Which share of Si replaced by Sn gives HfTiSi2Ge2 (F222) the lattice parameter c I want

To find the share of Si replaced by Sn at which the lattice parameter c of HfTiSi2Ge2 (F222) comes to 8.91 Å, give or take 0.01 Å, I did a series of PBE runs in the unnamed plane-wave code. I have 0, 8.33, 12.5 and 25 % to choose from when setting up runs, and nothing in between.

First run: 8.33 %, result 8.95 Å. The result is too high. I made a second run at 25 % to find the direction, and it gives 9.01 Å. I reversed direction and ran 0 %, which gives 8.91 Å. That is within the tolerance, so the search ends here.